# Choice of strain along [010] under uniaxial stress for a set transverse strain of Ni3B (Pnma)

This entry seeks the strain along [010] under uniaxial stress at which Ni3B (Pnma) has a transverse strain of -0.42 %. A deviation of 0.08 % is accepted. The runs use PET-OMat-S in UPET. The permitted settings are -2.4, -1.2, +1.2 and +2.4 %. Runs at other settings are not possible.

At -1.2 % the result is 0.42 %.

The result up to now is too high. The relevant fact is that a crystal that is stretched in one direction usually shrinks across it. This points toward +2.4 %. At +2.4 % the value is -0.82 %.

A straight line through the two latest points reaches the target at roughly +1.2 %. The setting +1.2 % comes closest. The run there gives -0.42 %.

The result at +1.2 % is -0.42 %. This satisfies the target of -0.42 %. The search took three runs.